**Finding a crystal among crystals that contain zinc that has the wanted minimum direct gap**

This entry follows a search through 16 crystals that contain zinc for a minimum direct gap of 1.735 eV, within 0.200 eV. Each candidate is calculated in turn with GLLB-SC, using GPAW. All geometries were relaxed with PBEsol first, and the values here were calculated on those.

For each candidate, the mean atomic mass is already available:

```
candidate           mean atomic mass (u)
Zn2CdSe2S (P3m1)                    72.2
ZnSe2 (Pa-3)                        74.4
Zn2HgS3 (P3m1)                      71.3
MgZnHg2S4 (P3m1)                    77.4
ZnCd7Te8 (P3m1)                    117.1
Zn3Cd3SeS5 (Cm)                     64.4
ZnCd5S6 (R3)                        68.3
MgZnSe2 (P6_3mc)                    61.9
MgZnSe2 (Cm)                        61.9
Mg6ZnCdO8 (P4/mmm)                  28.2
Zn3P2O8 (P2_1/c)                    29.7
Zn2SeS (R3m)                        60.4
MgZn3Se2S2 (P3m1)                   55.3
Ca2ZnF6 (Immm)                      28.8
ZnCd2F6 (Immm)                      44.9
Zn3Sb2S2Cl8 (C2/m)                  52.5
```

For crystals that contain zinc, earlier results point to a rule: a higher mean atomic mass usually means a smaller minimum direct gap. That guides the choice of candidates.

Starting with Zn3Cd3SeS5, we get 2.575 eV. That is too high, so next comes a crystal with a higher mean atomic mass: Zn2CdSe2S, at 72.2 u. It gives 2.280 eV. From the last two results, a straight line suggests a mean atomic mass of roughly 86.6 u. We try MgZnHg2S4 (77.4 u), the nearest remaining, and get 1.094 eV. Since that is too low, we pick ZnSe2, whose mean atomic mass is lower at 74.4 u. Its result is 1.607 eV. This is the crystal the search was after, found after four runs.